At what pressure does the minimum direct gap of LiBS2 (R3m) reach 1.33 eV, within 0.02 eV? We answer this with PBE calculations in VASP. The settings open to us are limited to 0, 2, 4, 6 and 8 GPa.

The run at 0 GPa comes out at 1.15 eV. Starting from an extreme setting gave a value below the target. That leaves only the settings on one side, and 2 GPa comes next, at 1.25 eV. From the last two runs, a linear estimate gives roughly 3.6 GPa. The run at 4 GPa, the closest available, yields 1.34 eV. Close enough to 1.33 eV, so the search is complete.